NbC (rock salt): longitudinal speed of sound against pressure

Question: at which pressure does the longitudinal speed of sound of NbC (rock salt) reach 8.91 km/s, within 0.01 km/s? We answer this with PBEsol calculations in Quantum ESPRESSO. Runs can be done at 0, 2, 4 and 6 GPa and nowhere else. Any answer has to come from one of these settings.

The search begins at 0 GPa, with a result of 8.83 km/s.
Run one sat at the edge of the available settings. The value it gave was too low. So the search can only move one way from here. Next up is 4 GPa, which gives 8.97 km/s.
A straight line through the last two points hits the target near 2.3 GPa. Running at 2 GPa, the closest setting, gives 8.90 km/s.
This value is close enough to the target of 8.91 km/s. The search took three runs.